Question: which of 9 crystals that contain cobalt has a mean nearest-neighbour distance of 1.795 Å, within 0.006 Å? Method: PBEsol in VASP, one candidate per run. Known values of mean atomic mass for the candidates:

```
candidate          mean atomic mass (u)
CoNi7 (Fm-3m)                      58.7
FeCo6Pd (Pmm2)                     64.5
MnCoNi5Pd (Pmm2)                   64.2
MnCo2Ni4Pd (Pmm2)                  64.2
Co2As2O7 (C2/m)                    34.5
CoSi2 (P6/mmm)                     38.4
Fe3Co3PtW (P-4m2)                  90.4
CoCuRu2 (Pmm2)                     81.2
CoPd3 (P4/mmm)                     94.5
```

Among crystals that contain cobalt, those with a higher mean atomic mass mostly have a larger mean nearest-neighbour distance. The search uses this as a guide. First candidate: MnCoNi5Pd, with a mean nearest-neighbour distance of 2.479 Å. This is too high. A crystal with a lower mean atomic mass is next: Co2As2O7, with 34.5 u. It gives 1.791 Å. This crystal is the match. The search took two runs.